### Finding a crystal with a given band gap among crystals of space group P3

Among 12 crystals of space group P3, we looked for a band gap of 4.527 eV, within 0.200 eV. The band gap was computed with r2SCAN in VASP for one candidate at a time. Before these calculations, the structures were relaxed with PBE. The known mean atomic mass of every candidate is listed below.

```json
[
  {"candidate": "Si3Sn", "mean atomic mass (u)": 50.7},
  {"candidate": "Hf3WMo2N6", "mean atomic mass (u)": 82.9},
  {"candidate": "HfSiGe2O8", "mean atomic mass (u)": 40.0},
  {"candidate": "Hf3W2MoN6", "mean atomic mass (u)": 90.3},
  {"candidate": "TaSi5SnC5", "mean atomic mass (u)": 41.7},
  {"candidate": "Si3C", "mean atomic mass (u)": 24.1},
  {"candidate": "Si2GeCO8", "mean atomic mass (u)": 22.4},
  {"candidate": "HfSi2SnO8", "mean atomic mass (u)": 40.1},
  {"candidate": "Si2GeSnO8", "mean atomic mass (u)": 31.3},
  {"candidate": "Si9Sn2C", "mean atomic mass (u)": 41.8},
  {"candidate": "SiGe2SnO8", "mean atomic mass (u)": 35.0},
  {"candidate": "SiGe2PbO8", "mean atomic mass (u)": 42.4}
]
```

The choice of candidates followed a trend from earlier results for crystals of space group P3. In these, the band gap mostly falls as the mean atomic mass rises.

1. The first calculation, for HfSi2SnO8, gives 3.936 eV.
2. To raise the result, we chose SiGe2SnO8, whose mean atomic mass is lower (35.0 u). This gives 3.571 eV.
3. The result for SiGe2SnO8 runs against the expected trend. So the mean atomic mass does not fully determine the outcome. To raise the result, we chose Si3C, whose mean atomic mass is lower (24.1 u). This gives 0.532 eV.
4. With Si3C, the value moved away from the target. The mean atomic mass is therefore not all that matters, and we continued the search. To raise the result, we chose Si2GeCO8, whose mean atomic mass is lower (22.4 u). This gives 4.645 eV.

This is the crystal that was sought.